Screening crystals that contain arsenic by band gap

Here the task is to find, among 14 crystals that contain arsenic, a crystal whose band gap is 1.72 eV, with a tolerance of 0.07 eV. Each candidate is calculated separately with rSCAN, running GPAW.

For each candidate the mean nearest-neighbour distance is already available from earlier calculations. I list them here.

```
candidate     structure  mean nearest-neighbour distance (Å)
TiWAs2             Imm2                               2.5487
Ga3AsP2            P3m1                               2.3842
AlGa2SbAs2        I-4m2                               2.5043
Al5GaAs6           Pmm2                               2.4578
GaAs               R-3m                               2.4557
AlGaAsP            Pmm2                               2.3989
AlGaSbAs           P3m1                               2.5214
Al3AsP2            P3m1                               2.3825
Ga4As3P            Amm2                               2.4184
GaAs          rock salt                               2.6642
In2AsP              R3m                               2.5754
AlAs        zinc blende                               2.4589
SrPtAs         P6_3/mmc                               2.7584
AlIn2SbAs2         P3m1                               2.6184
```

Earlier results for crystals that contain arsenic show that those with a larger mean nearest-neighbour distance mostly have a smaller band gap. I use this to guide my choice.

For TiWAs2, the first candidate, I find 0.00 eV. The result is too low. The next candidate should have a smaller mean nearest-neighbour distance, so I take Al3AsP2, with 2.3825 Å, and obtain 1.69 eV. That is within the tolerance, so this is the crystal I was looking for.